## Locating a prescribed formation energy among crystals that contain lanthanum

This section reports on a search among 12 crystals that contain lanthanum for one with a formation energy of -1.705 eV/atom, with a tolerance of 0.100 eV/atom. Each candidate is calculated in turn with PBEsol in the unnamed plane-wave code.

The table below records the volume per atom of the candidates, taken from earlier calculations.

<table>
<tr><th>candidate</th><th>volume per atom (Å³)</th></tr>
<tr><td>LaGa2BiO6 (I-42m)</td><td>11.557</td></tr>
<tr><td>LaYGa4Pt4 (P4mm)</td><td>18.464</td></tr>
<tr><td>LaPd2Ge2 (I4/mmm)</td><td>18.954</td></tr>
<tr><td>La2MgHfO6 (R3)</td><td>12.942</td></tr>
<tr><td>LaSc2RuO6 (R3)</td><td>12.359</td></tr>
<tr><td>LaZrN2 (R-3m)</td><td>14.235</td></tr>
<tr><td>La2NiSiS6 (P4/mmm)</td><td>18.542</td></tr>
<tr><td>LaScO3 (R-3c)</td><td>13.031</td></tr>
<tr><td>LaScAl2O6 (I-42m)</td><td>10.101</td></tr>
<tr><td>La3Ti2N3O4 (I-4m2)</td><td>13.039</td></tr>
<tr><td>LaBr3 (P6_3/m)</td><td>30.253</td></tr>
<tr><td>LaFe2PbO6 (R32)</td><td>11.120</td></tr>
</table>

Within crystals that contain lanthanum, earlier results suggest that the formation energy is mostly higher where the volume per atom is larger. The candidates are chosen with this in mind.

The first candidate is La2MgHfO6, whose formation energy comes out as -3.383 eV/atom. Because the result is too low, a candidate with a larger volume per atom followed, namely LaPd2Ge2 with 18.954 Å³. The calculated value is -0.887 eV/atom. The last two results, taken on a straight line, point to a volume per atom of approximately 16.984 Å³. This is best matched among the remaining crystals by LaYGa4Pt4, with 18.464 Å³. The result was -0.965 eV/atom. As the value is too high, the search moved to a smaller volume per atom, taking LaZrN2 (14.235 Å³). The outcome was -1.698 eV/atom. The result matches the target of -1.705 eV/atom, so this is the crystal that was looked for.